## Selection by mean nearest-neighbour distance among crystals of space group Immm

Which of 15 crystals of space group Immm has a mean nearest-neighbour distance of 2.9086 Å, within 0.0400 Å? To answer this, the mean nearest-neighbour distance is computed for each candidate in turn, with PBE in the unnamed plane-wave code. The candidates and their known mean atomic mass are listed below.

| candidate | mean atomic mass (u) |
|---|---|
| Li2PdSe2 | 55.65 |
| Mg3Cu2O5 | 28.00 |
| TiV3O8 | 27.39 |
| Sn3Se2S | 91.02 |
| Ti2MoN3 | 38.95 |
| HfSi3O8 | 32.56 |
| Ta3W2C5 | 97.06 |
| Hf2MoN3 | 82.49 |
| InSb | 118.29 |
| TiGe2 | 64.38 |
| Ba3Al2Si2 | 74.59 |
| ZnPb2TeSe2 | 127.55 |
| Co2PtSi6 | 53.50 |
| Nb2MoN3 | 53.96 |
| Zr2MoN3 | 53.40 |

The choice was guided by a trend found in earlier results for crystals of space group Immm: where the mean atomic mass is higher, the mean nearest-neighbour distance is mostly larger as well.

The search begins with TiV3O8, which gives 1.9233 Å. Since the result is too low, Ta3W2C5 is chosen next for its higher mean atomic mass of 97.06 u. Its calculated value is 2.2082 Å. The result lies below the target, so ZnPb2TeSe2, whose mean atomic mass is higher at 127.55 u, is calculated next. It yields 2.9290 Å. Its value lies within the tolerance, and it is thus the crystal sought.